At which number of layers does the minimum direct gap of SnSe2 (CdI2 type) reach 0.864 eV, within 0.010 eV? I answered this with PBE+D3(BJ) calculations in Quantum ESPRESSO. Runs are possible at 1, 2, 3 and 4 layers and at no other settings.

I began with 1 layer and got 1.110 eV.

Since the starting setting was already an extreme one and the result was too high, I could only move in one direction. The next run, with 3 layers, gives 0.912 eV.

Not far enough yet, so the next run is further along at 4 layers, which gives 0.859 eV.

That is close enough to 0.864 eV, so I ended the search here.

Below is the full list of runs, in the same order as I carried them out.

| layers | minimum direct gap (eV) |
|---|---|
| 1 | 1.110 |
| 3 | 0.912 |
| 4 | 0.859 |